**A target formation energy among crystals that contain scandium**

Among 12 crystals that contain scandium, we looked for one with a formation energy of -0.497 eV/atom, allowing 0.050 eV/atom, and evaluated the candidates one by one with PBEsol in VASP 6.6.1. From earlier calculations, the candidates have the following values of volume per atom.

| candidate | volume per atom (Å³) |
|---|---|
| ErSc (WC type) | 26.309 |
| GdScIr4 (F-43m) | 17.073 |
| SrSc2PbO6 (P4/mmm) | 13.676 |
| ScAlAsP (Pmn2_1) | 22.192 |
| ScAl2GaN4 (P-42m) | 11.608 |
| Sc2GeTe2Se2 (R-3m) | 27.627 |
| YScAg6 (R-3m) | 18.614 |
| Y2ScAlGa4N8 (P3m1) | 13.124 |
| CaScSiH (P-6m2) | 18.574 |
| YScAl2N4 (P2/m) | 10.541 |
| ScAl6GaN8 (C2/m) | 8.860 |
| ScP2 (P6/mmm) | 16.179 |

For crystals that contain scandium, earlier results show a higher formation energy mostly where the volume per atom is larger, so this trend guides the search.

Starting with ScAl6GaN8, we obtain -1.278 eV/atom.

This is too low, so we turned to a crystal with a larger volume per atom: ScP2, whose volume per atom is 16.179 Å³, gives -0.581 eV/atom.

A straight line through the last two results puts the target at a volume per atom of about 17.061 Å³. Of the remaining candidates, GdScIr4 (17.073 Å³) comes nearest, and it gives -0.740 eV/atom.

The result for GdScIr4 moved away from the target, against the rule of thumb, so the volume per atom is clearly not all that counts. We continued the search nonetheless. Since the result is too low, we chose YScAg6, whose volume per atom is larger at 18.614 Å³, and obtained -0.211 eV/atom.

The last two results, taken on a straight line, call for a volume per atom near 17.781 Å³, and the best match remaining, CaScSiH with 18.574 Å³, gives -0.469 eV/atom.

That is close enough to the target, -0.497 eV/atom, and the search ends with this crystal after five runs.